We have been determining, by calculation with PBE in VASP, which biaxial strain in the (10-10) plane gives Ru3Mo2 (R-3m) an in-plane stress of -10.85 GPa to within 0.90 GPa. Our runs are restricted to -2, -1, +1 and +2 %, which means any answer must come from among these points.

A first run at -1 % yielded -4.99 GPa. Since more stretching needs more tensile stress, and the value found so far was too high, the search shifted to -2 %, where the result was -10.44 GPa. The result matches the target of -10.85 GPa within the tolerance, and with two runs made the search was finished.